The question is at which strain along [11-20] under uniaxial stress the density of TaPb2BiO6 (R-3) reaches 9.617 g/cm³, within 0.005 g/cm³. Calculations with MACE-MPA-0 in MACE answer it. Values can be obtained at -2, -1, 0, +1 and +2 %, but not in between.

Starting at 0 %, the value is 9.572 g/cm³. The result so far is too low. Since stretching a crystal usually lowers its density, the next setting is -2 %. It gives 9.614 g/cm³. This meets the target of 9.617 g/cm³ within the tolerance. The search is complete.